**The biaxial strain in the (001) plane at which Sc2SiGe (Amm2) reaches a chosen volume per atom**

I looked for the biaxial strain in the (001) plane at which Sc2SiGe (Amm2) has a volume per atom of 17.95 Å³, allowing 0.02 Å³ either way, using PBEsol in GPAW. The calculations can only be carried out at -0.5, 0, +0.5 and +1 %, so the answer is limited to these settings.

The starting point was 0 %, where the result was 18.11 Å³.

It is known that stretching a crystal usually gives it more volume. As the value was too high, the next run used -0.5 %, and the result was 17.96 Å³.

With this result the target is met within the tolerance, after two runs.